**Reaching a target maximum atomic spin moment in MnFe2Ni3 (Pmma) by varying the strain along [001] under uniaxial stress**

The question addressed by these PBE calculations in GPAW is at which strain along [001] under uniaxial stress the maximum atomic spin moment of MnFe2Ni3 (Pmma) equals 2.966 μB, within a tolerance of 0.020 μB. Runs can be performed at -1.5, -0.75, 0, +0.75 and +1.5 %, and at no settings in between.

We start at 0 %, where the calculation yields 2.645 μB.

As the result is too low and the direction of change is not yet known, we try -1.5 % next and obtain 2.958 μB. That value is close enough to the target of 2.966 μB, and no further runs are needed.